The question is at which pressure the band gap of MgZn5O6 (R3) comes to 1.438 eV to within 0.005 eV. It is answered by calculations with optB88-vdW in SIESTA 5.4.2. The protocol allows calculations at 0, 2, 4 and 6 GPa and at no intermediate or further settings.

At 0 GPa the first result is 1.343 eV. Since the result at the extreme setting was already too low, the search continues on the one remaining side with 2 GPa, which gives 1.372 eV. Drawing a straight line through the two latest results puts the target near 6.6 GPa, so the next run is at 6 GPa. It gives 1.435 eV. That lies within the tolerance, and no further runs are needed.

The runs described above are listed below in the order in which they were carried out.

| pressure (GPa) | band gap (eV) |
|---|---|
| 0 | 1.343 |
| 2 | 1.372 |
| 6 | 1.435 |